For GaIn3N4 (Pm), runs with PBEsol in the unnamed plane-wave code search for the share of N replaced by Sb that brings the lattice parameter c to 7.5007 Å, within 0.0900 Å. At settings other than 0, 50, 75 and 100 %, no runs can be done.

The search begins at 0 %, with a result of 5.9890 Å. Too low: that was the outcome of the first run, made at the end of the available range. With the search now confined to one side, 50 % is tried next and gives 7.0289 Å. Drawing a straight line through the last two points puts the target near 73 %, so 75 % comes next and gives 7.5621 Å. The target of 7.5007 Å is met within the tolerance, and the search is complete after three runs.